From 9 crystals of space group Cmcm that contain silver, a crystal is to be identified whose mean nearest-neighbour distance is 3.03 Å, within 0.01 Å. The mean nearest-neighbour distance is obtained one candidate at a time from r2SCAN calculations in VASP 6.6.1. For each candidate, the already known mean atomic mass is listed below.

| candidate | mean atomic mass (u) |
|---|---|
| AgCl | 72 |
| CsAgO | 86 |
| Li2AgBi | 83 |
| YAg | 98 |
| AgBr | 94 |
| AgI | 117 |
| CsAgCl2 | 78 |
| CsAg2I2Br | 114 |
| MgAg | 66 |

Among crystals of space group Cmcm that contain silver, a higher mean atomic mass has in earlier results mostly gone with a larger mean nearest-neighbour distance, and the search is guided accordingly.

Starting with AgCl, the calculated mean nearest-neighbour distance is 2.73 Å.

To raise the result, the search moves to a higher mean atomic mass: YAg, with 98 u, gives 3.02 Å.

This lies within the tolerance, and the crystal is accordingly the one sought.